Target volume per atom of CaPd2P2 (I4/mmm): search over the biaxial strain in the (001) plane

The volume per atom of CaPd2P2 (I4/mmm) is to be brought to 16.900 Å³, within 0.030 Å³, by choosing the biaxial strain in the (001) plane. Calculations use PBEsol in SIESTA. Only the settings 0, +1, +2 and +3 % are available for calculation.

The first run, at 0 %, gives 16.379 Å³. The last result was too low. The relevant physical fact is that stretching a crystal usually gives it more volume. Accordingly, +2 % was chosen next. This run gave 16.726 Å³. A straight line through the last two runs reaches the target at about +3.0 %. The nearest available setting is +3 %, which gives 16.899 Å³. At +3 %, the result of 16.899 Å³ meets the target. This required three runs.